# Screening of crystals of space group P2_1/c that contain oxygen for a specified band gap

This memo sets out a search among 11 crystals of space group P2_1/c that contain oxygen for a band gap of 1.995 eV within 0.200 eV, calculating one candidate at a time with r2SCAN in VASP 6.6.1.

The candidates and their known mean atomic masses are listed below.

```
candidate  mean atomic mass (u)
AgO                          62
Na2Zn2O3                     32
LiBO2                        12
TaPO                         76
TaIrO4                       73
Ba2TaBiO6                    76
Na2Be2O3                     16
Sn2O3                        57
TaAsO                        91
HfO2                         70
V2O5                         26
```

The selection draws on earlier results for crystals of space group P2_1/c that contain oxygen, in which a higher mean atomic mass has mostly been accompanied by a smaller band gap. We began with LiBO2, which gives 6.354 eV. Since the value is too high, the search moves to a higher mean atomic mass and takes Sn2O3 (57 u), which yields 1.544 eV. This is below the target, so a crystal with a lower mean atomic mass was chosen next: Na2Zn2O3, whose mean atomic mass is 32 u. It gives 1.570 eV. The value falls short of the target. We therefore moved to V2O5, whose mean atomic mass is lower at 26 u, and obtained 1.947 eV. This crystal fits the target, and the search stops here.